**Searching crystals that contain thallium for a crystal with a given formation energy**

We calculate the formation energy of 13 crystals that contain thallium one by one with PBE+U in VASP until one reaches -2.818 eV/atom within 0.100 eV/atom.

Each candidate comes with a known mean atomic mass, listed below.

| candidate | mean atomic mass (u) |
|---|---|
| Na3Tl3FeO4 (P6_3mc) | 73 |
| Gd2Tl2Bi3Sb (P6/mmm) | 184 |
| V3CrTl2O8 (C2/m) | 53 |
| EuCr4Tl8 (I4/mmm) | 153 |
| Tl2NiC2O6 (R-3) | 53 |
| TlFeW2O8 (P2/c) | 63 |
| Eu2InTl2 (Pbam) | 166 |
| NaMn2TlF7 (Imm2) | 43 |
| V3TlO2F6 (P2_1/c) | 42 |
| Tl2CoP2O7 (P-42_1m) | 53 |
| TlCdFeF6 (P-31c) | 54 |
| VTl2I6O18 (P-1) | 56 |
| Tl14Fe2O9 (P3) | 125 |

The search relies on earlier results for crystals that contain thallium, in which a higher mean atomic mass mostly comes with a higher formation energy. Our first calculation, for Na3Tl3FeO4, yields a formation energy of -1.154 eV/atom. We are above the target and move to a lower mean atomic mass: NaMn2TlF7, at 43 u, yields -2.761 eV/atom. This crystal is the one the search looks for, so it ends here.